# Which biaxial strain in the (0001) plane gives Ti3NiS6 (R-3) the mean nearest-neighbour distance we want?

The task is to find the biaxial strain in the (0001) plane at which Ti3NiS6 (R-3) has a mean nearest-neighbour distance of 2.380 Å, within 0.001 Å. I use r2SCAN in VASP 6.6.1 for the calculations. You can choose among -0.8, 0, +0.8 and +1.6 %, since these are the settings at which runs can be done.

The first calculation is at 0 %. It gives 2.388 Å.

The current result is too high. I use the fact that stretching a crystal usually moves its atoms apart to choose the side, and run −0.8 %. The result is 2.381 Å.

The result lies within the tolerance, so I am done after two runs.